For ZnBe2CdTe4 (Cm), the aim is a Young's modulus of 80.9 GPa within 0.9 GPa. The share of Te replaced by Se is varied, and each setting is calculated with PET-OMat-S in UPET. We were able to run the calculations at 0, 25, 50, 75 and 100 %, and at no other settings.

The initial setting is 75 %, and it gives 75.0 GPa.

The value is below the target. Since one run alone does not indicate the direction, we try 25 %, which gives 70.0 GPa.

Since the step increased the distance to the target, the next setting is 100 %, on the other side. It gives 80.8 GPa.

This is within the tolerance, and the search ends with three runs in total.